For BaCaMn2O6 (P4/mmm), I determine with PBE calculations in Quantum ESPRESSO 7.5 the biaxial strain in the (001) plane at which the volume per atom comes to 11.675 Å³ within 0.010 Å³. I could only run calculations at 0, +0.5, +1 and +1.5 %, so the answer is restricted to these settings.

I start at 0 % and obtain 11.519 Å³. At this point my result was too low. It is known that stretching a crystal usually gives it more volume, so the next setting I chose was +1 %, and it yielded 11.669 Å³. The result agrees with 11.675 Å³ within the tolerance, which concluded the search. In total I made two runs.